Search over share of S replaced by Te for a target lattice parameter a in ZrSeS (single layer)

For ZrSeS (single layer), we vary the share of S replaced by Te until the lattice parameter a matches 3.84 Å within 0.01 Å. All runs use PBE in Quantum ESPRESSO. The available settings are limited to 0, 25, 50, 75 and 100 %.

The first run, at 100 %, gives 3.88 Å. Because the first run already sits at the end of the available range and its result is too high, the search continues on the one remaining side with 75 %, which yields 3.84 Å. The search therefore ends after two runs, since the result falls within the tolerance.